**Finding the pressure that gives Al2GaBN4 (P3m1) the wanted band gap**

To find out at which pressure the band gap of Al2GaBN4 (P3m1) equals 5.526 eV within 0.020 eV, a series of GLLB-SC runs was made in GPAW 26.7.0. Before these calculations, all structures had been relaxed with PBEsol. The available runs cover 0, 3, 6, 9 and 12 GPa, and nothing in between or beyond.

At 0 GPa, the first result is 5.301 eV.

At the end of the range, the first run gave a value that is too low. That leaves settings on one side only. Next is 6 GPa, which gives 5.522 eV. This lands within the tolerance around the target of 5.526 eV, so no further runs are needed.